## Choice of share of Br replaced by Cl for a target band gap of CsPbBr3 (cubic perovskite)

We search for the share of Br replaced by Cl that brings the band gap of CsPbBr3 (cubic perovskite) to 1.597 eV, within 0.020 eV, using PBEsol calculations in GPAW 26.7.0. Results can be obtained for 0, 16.7, 50, 83.3 and 100 %, but not for intermediate or other settings.

At 0 %, the first run yields 1.363 eV. With the value of the first run too low at the extreme setting, the search can proceed in one direction only. It continues with 50 %, giving 1.421 eV. The direction was right, the step too short. A run further on, at 83.3 %, gives 1.592 eV. This lies within the tolerance, and the search is complete.